This search concerned the share of Cl replaced by Br needed for TiCrCl6 (single layer) to reach a formation energy of -1.371 eV/atom, within 0.020 eV/atom. The formation energy was calculated with PET-OMat-S, using UPET. Runs could be performed only at 0, 33.3, 50, 83.3 and 100 %.

The search began at 100 %, which gave -1.176 eV/atom. Since the first run was at the limit of the range and gave too high a value, every remaining candidate lay on one side of it. The following run used 50 % and returned -1.370 eV/atom. That value was close enough to -1.371 eV/atom, and no further runs were made. In total the search took two runs.